The aim is to identify one of 11 crystals of space group I4/mmm with an effective electron mass of 0.195 mₑ, accurate to 0.008 mₑ, and PBE calculations in CP2K 2026.2 are carried out candidate by candidate. Structural relaxation preceded the calculations and was performed with PBEsol. Previous calculations have established the band gap for each candidate, and the table that follows gathers these results.

\begin{tabular}{lr}
\hline
candidate & band gap (eV) \\
\hline
Mg2ZnO3 & 2.360 \\
Ba3Sn2O7 & 1.903 \\
RbKLa2Mg4O8 & 1.001 \\
Cs2GePbI2Br4 & 0.623 \\
Mg3Zr2O7 & 0.706 \\
K3IBr2 & 4.069 \\
Li2PtH4 & 1.745 \\
Zr2Pb3O7 & 2.030 \\
Ba2SrCaTi4O12 & 1.844 \\
Ca4As2O & 1.177 \\
Ba4As2O & 0.674 \\
\hline
\end{tabular}

Since earlier results for crystals of space group I4/mmm show that those with a larger band gap mostly have a larger effective electron mass, the band gap of each candidate offered a guide to where its effective electron mass would lie.

Ba2SrCaTi4O12 is taken as the first candidate and yields 0.570 mₑ. The value lies above the target, which points to a candidate whose band gap is smaller. For Cs2GePbI2Br4, with 0.623 eV, the result is 0.093 mₑ. Joining the last two results by a straight line suggests a band gap near 0.884 eV. The nearest remaining candidate is RbKLa2Mg4O8, with 1.001 eV, for which the result is 0.328 mₑ. On a linear estimate from the two latest results, the target corresponds to a band gap of roughly 0.787 eV, so Mg3Zr2O7 (0.706 eV), the closest of those left, is calculated next and yields 0.327 mₑ. Too high a result leads next to Ba4As2O, whose band gap of 0.674 eV is smaller, and the calculation gives 0.194 mₑ. The crystal thus satisfies the requirement, and the search concluded after five runs.